Finding the share of Na replaced by K that gives NaF (rock salt) a target volume per atom

The aim of this search is to find the share of Na replaced by K at which the volume per atom of NaF (rock salt) reaches 18.87 Å³, within 0.30 Å³. Each run is an optB88-vdW calculation in SIESTA 5.4.2. The set of settings for which runs can be carried out is fixed to 0, 25, 50, 75 and 100 %.

Starting at 75 %, the calculation returns 17.83 Å³.

The value so far is too low, but one run gives no direction. A second run at 25 % gives 14.77 Å³.

The last two results define a straight line that reaches the target at about 92 %. Since the closest setting available is 100 %, the next run uses it and gives 18.98 Å³.

With 18.98 Å³ at 100 %, the target is met, and the search ends after three runs.